The question is at what biaxial strain in the (001) plane the band gap of ZrHfO4 (P-4m2) equals 5.88 eV, give or take 0.02 eV. Each run is an HSE06@PBE calculation in GPAW 26.7.0. The structures come from an earlier relaxation with PBE. Only a fixed set of settings can be run here: -1, 0, +1 and +2 %.

The search begins at 0 %, with a result of 6.26 eV. The value is above the target. To see which way the setting acts, we try +1 % and get 6.07 eV. Drawing a straight line through the last two results gives roughly +2.0 %. The nearest setting we can use is +2 %, and it gives 5.87 eV. Good enough. The search is finished.